**Finding the biaxial strain in the (100) plane at which Ni3Sn4 (C2/m) reaches a target mean nearest-neighbour distance**

Here the biaxial strain in the (100) plane is varied until the mean nearest-neighbour distance of Ni3Sn4 (C2/m) comes to 2.540 Å, allowing 0.002 Å either way. Each run is an LDA calculation in SIESTA. Of all the settings one might want, only -3, -2, -1 and 0 % can actually be computed.

The first run, at 0 %, gives 2.551 Å. So far the result is too high, and because stretching a crystal usually moves its atoms apart, the search moves to -2 %. That run gives 2.527 Å. A linear estimate based on the last two runs suggests -0.9 %. The closest setting is -1 %, and the calculation there gives 2.539 Å. That falls within the tolerance around the target, which ends the search.